Candidates among crystals that contain titanium for a wanted formation energy

The question was which of these 16 crystals that contain titanium has a formation energy of -2.122 eV/atom, give or take 0.100 eV/atom. I ran the candidates one by one with LDA in GPAW 26.7.0. Here is the mean nearest-neighbour distance of each candidate from earlier calculations.

```
candidate    structure  mean nearest-neighbour distance (Å)
TiNi3       Cu3Au type                               2.4892
Ti3VSi2Ge2        Pmmm                               2.5452
TiBrCl          P4/nmm                               2.6856
ZrHfTi2N4           Cm                               2.1277
TiTaCuRu          P4mm                               2.6034
TiNbO4         P-42_1m                               1.9673
TiFe8W2Mo         P3m1                               2.3891
TiTaC2          P4/mmm                               2.1676
TiGa2Ag          P-6m2                               2.7177
TiNi2Sn        Heusler                               2.5856
HfTiPb2O6         I4/m                               2.0896
Ba2TiSbS6        P-3m1                               2.6244
TiSiO4           I-4m2                               1.7903
La2ScTiO6       P4/mmm                               2.1137
Ti2NiMo        Heusler                               2.6064
HfTi3CN3         Pm-3m                               2.1431
```

Among crystals that contain titanium, a larger mean nearest-neighbour distance mostly goes with a higher formation energy. That guides the choice here.

The first candidate was Ti3VSi2Ge2. Its formation energy came out at -0.481 eV/atom.

The value was too high, so the next candidate needed a smaller mean nearest-neighbour distance. ZrHfTi2N4 has 2.1277 Å. Its result was -2.121 eV/atom.

That matches -2.122 eV/atom within the tolerance. This is the one. It took two runs.